Workflow record: minimum direct gap of InBO3 (R-3c) controlled by biaxial strain in the (0001) plane

At which biaxial strain in the (0001) plane would the minimum direct gap of InBO3 (R-3c) come to 2.96 eV, within 0.01 eV? This was determined by PBE calculations in SIESTA. Only the settings -1.5, -1, -0.5 and 0 % were available for the runs.

At -1 %, the first run gave 2.92 eV.

The value was below the target. Since one run gave no direction, a second run followed at -1.5 %, giving 2.96 eV. The tolerance was met at this point, and the search ended.